The share of Se replaced by S required for a chosen mean nearest-neighbour distance in Pb2TeSe (Cm)

In this exercise, the share of Se replaced by S is varied until the mean nearest-neighbour distance of Pb2TeSe (Cm) equals 3.148 Å within 0.007 Å. The values are calculated with PET-MAD-S 1.6 using UPET. Runs may be carried out at 0, 33.3, 66.7 and 100 %, and at no other settings.

The calculation at 66.7 %, our starting point, gives 3.019 Å. This value is too low. One run alone cannot show which way to go, so we next calculate at 0 %, with the result 3.145 Å. This value is close enough to 3.148 Å, and the search is complete after two runs.